Runs with LDA in CP2K are used to determine the biaxial strain in the (001) plane at which TiMoSi4 (Amm2) has a density of states near the Fermi level of 0.686 states/eV per atom, within 0.007 states/eV per atom. All structures used here had previously been relaxed with PBE. Runs can be carried out at 0, +1, +2 and +3 %, and nowhere in between.

The initial calculation, at 0 %, returns 0.574 states/eV per atom.

With the first result too low at an end of the range, only one side of the settings was left to try. Setting +2 % came next and yielded 0.691 states/eV per atom.

The result is within the tolerance, and no further runs are needed.